Selecting one of the crystals of space group Fm-3m that contain oxygen by its volume per atom

SevenNet-l3i5 calculations in SevenNet 0.13.0 are run on 9 crystals of space group Fm-3m that contain oxygen, one at a time, until one shows a volume per atom of 12.802 Å³ within 0.080 Å³. Known values of mean atomic mass for all candidates:

```
candidate,mean atomic mass (u)
Ca2ScReO6,40.73
SrTa2PbO6,75.27
Ba2ZrSnO6,58.06
MgSn2TeO6,48.53
MgGe2TeO6,39.32
Ba2ScTaO6,59.66
ScTaGe2O6,46.72
MgPb2TeO6,66.23
Ba2TiPbO6,62.57
```

The choice follows a trend from earlier results for crystals of space group Fm-3m that contain oxygen: where the mean atomic mass is higher, the volume per atom is mostly larger as well.

1. The first candidate is MgPb2TeO6, with a volume per atom of 13.163 Å³.
2. Since the value exceeds the target, we pick Ba2TiPbO6, with a lower mean atomic mass of 62.57 u. Its result is 14.739 Å³.
3. The result for Ba2TiPbO6 moved away from the target, against the rule of thumb, so the mean atomic mass is not all that counts. The search continues. Since the value exceeds the target, we pick Ca2ScReO6, with a lower mean atomic mass of 40.73 u. Its result is 12.836 Å³.

This is the crystal the search was looking for. It took three runs.